Of 10 point defects in crystals that contain bismuth, which reaches a change in volume per atom of 0.5 % (tolerance 0.1 %)? Each candidate is calculated in turn with MACE-MPA-0+D3(BJ) in MACE 0.3.16.

Earlier calculations give the following distance to the site's neighbours for the candidates.

```
candidate    crystal structure                      defect  mean distance to neighbours (Å)
LaCuBi2Se5                P3m1  Cl-doped, cell of 36 atoms                             2.85
Bi2Sb4Te9                  P-1   I-doped, cell of 30 atoms                             3.22
BiSb3Te4Se2                R3m                    16.7% Mg                             2.92
Bi2SiO5                 Cmc2_1  Ti-doped, cell of 32 atoms                             2.11
CuBiSeO                 P4/nmm   P-doped, cell of 32 atoms                             2.57
AlGaBi2O6                   R3  Mg-doped, cell of 40 atoms                             2.23
MnBi2Te4                  R-3m   I-doped, cell of 28 atoms                             3.20
Bi2S2O                  P4/nmm                        5% P                             2.50
Bi2SeO2                 I4/mmm                      20% Te                             3.57
Bi2Se3                    R-3m                    8.33% Cl                             3.12
```

The choice of candidate relies on earlier results for point defects in crystals that contain bismuth, in which a larger distance to the site's neighbours mostly came with a larger change in volume per atom. Run 1: Cl-doped LaCuBi2Se5. Result −0.1 %. Being below the target, this result points to a crystal with a larger distance to the site's neighbours. BiSb3Te4Se2 with 16.7% Mg, whose distance to the site's neighbours is 2.92 Å, gives −1.8 %. Against the rule of thumb, BiSb3Te4Se2 with 16.7% Mg lands further from the target. The distance to the site's neighbours alone does not decide the result. Since the value is below the target, Bi2SeO2 with 20% Te follows, with its larger distance to the site's neighbours of 3.57 Å. It gives 1.5 %. A linear estimate through the last two points gives a distance to the site's neighbours of about 3.37 Å. Candidate I-doped Bi2Sb4Te9 (3.22 Å) is nearest and gives 1.1 %. A smaller distance to the site's neighbours should lower the result. Candidate Bi2Se3 with 8.33% Cl (3.12 Å) gives 0.5 %. This crystal meets the target within tolerance, found after five runs. End of search.